In this exercise we ask at which share of Zr replaced by Hf the lattice parameter c of Zr (P6/mmm) reaches 3.0995 Å, within 0.0020 Å. We answer it with PET-OMAD-S calculations in UPET 0.3.1. Only the settings 0, 16.7, 50, 83.3 and 100 % are open to us, so we work with these.

As a starting point we take 50 %, which gives 3.0899 Å. Since the result is too low and one point says nothing about the trend, we also try 0 %. This gives 3.1059 Å. A straight line through the last two runs reaches the target at about 20 %. The nearest available setting is 16.7 %, and it gives 3.1005 Å. That is within the tolerance of the target, so no further runs are needed.

The runs described above are summarised below, from first to last.

| share replaced (%) | c (Å) |
|---|---|
| 50 | 3.0899 |
| 0 | 3.1059 |
| 16.7 | 3.1005 |